Progress on adjusting pressure to bring the minimum direct gap of MgCdSn2O6 (R3) to a target value

At which pressure does MgCdSn2O6 (R3) reach a minimum direct gap of 2.09 eV, within 0.01 eV? We settle this with PBEsol calculations done in VASP. The setup allows runs at 0, 2.5, 5 and 10 GPa only, and nothing in between.

A first run at 0 GPa yields 1.81 eV.
The first run already used the setting at the end of the range, and its value came out too low. Only settings on one side remain, so the next run used 2.5 GPa, which gave 1.89 eV.
A straight line through the last two runs reaches the target at about 8.8 GPa. The nearest setting available is 10 GPa, and it gives 2.09 eV.
This lies close enough to the target value of 2.09 eV, so no further runs are needed.